# Searching among crystals that contain hafnium for a given effective hole mass

Among 14 crystals that contain hafnium, one with an effective hole mass of 0.649 mₑ, within 0.060 mₑ, is sought. Candidates are calculated one at a time with r2SCAN in VASP.

Known values of minimum direct gap from earlier calculations:

| candidate | structure | minimum direct gap (eV) |
|---|---|---|
| BaHf2PbO6 | Amm2 | 4.43 |
| ZrHf2GeO8 | R3m | 2.80 |
| SrCaHf2O6 | Amm2 | 4.50 |
| ZrHf2SnO8 | I-42m | 4.51 |
| Zr2HfSiO8 | Pm | 3.35 |
| ZrHf2SiO8 | Cmmm | 3.17 |
| HfZnN2 | I4_1/amd | 2.25 |
| ZrHf2SiO8 | Cmm2 | 3.19 |
| Hf2Pb3O7 | I4/mmm | 2.49 |
| HfTi2Pb3O9 | P-3m1 | 2.61 |
| HfTiPt2S8 | C2/m | 0.89 |
| ZrHf2TiO8 | Cmmm | 3.03 |
| LaHfNO2 | Pmma | 1.70 |
| HfGe3O8 | P-42m | 2.55 |

Earlier results for crystals that contain hafnium show that those with a larger minimum direct gap mostly have a larger effective hole mass. This guides the choice.

The first candidate is ZrHf2SnO8, with an effective hole mass of 1.567 mₑ. This is more than the target, which points toward a smaller minimum direct gap. ZrHf2TiO8, with 3.03 eV, gives 2.057 mₑ. Moving to ZrHf2TiO8 took the result away from the target, so the minimum direct gap is only a rough guide. The search goes on. Since the value is too high, the search turns to a smaller minimum direct gap, choosing HfTiPt2S8 (0.89 eV). It gives 0.567 mₑ. Too low. Moving to a larger minimum direct gap, the next candidate is LaHfNO2 (1.70 eV), which yields 0.637 mₑ. This is the crystal that was looked for, and the search ends.